Calculations with PET-OMat-S in UPET are used to determine the pressure at which HfPt6Si6 (P6/mmm) reaches a mean nearest-neighbour distance of 2.498 Å, allowing a deviation of 0.002 Å. Calculations are available only at 0, 2.5, 5 and 10 GPa, so the answer can be given only in terms of these settings.

Starting at 10 GPa, the first run returns 2.483 Å.

It is established that pressure usually brings the atoms closer together. As the value found up to this point is too low, the search continued at 5 GPa, where the calculation gave 2.498 Å. This falls within the tolerance around the target of 2.498 Å, so the search closes after two runs.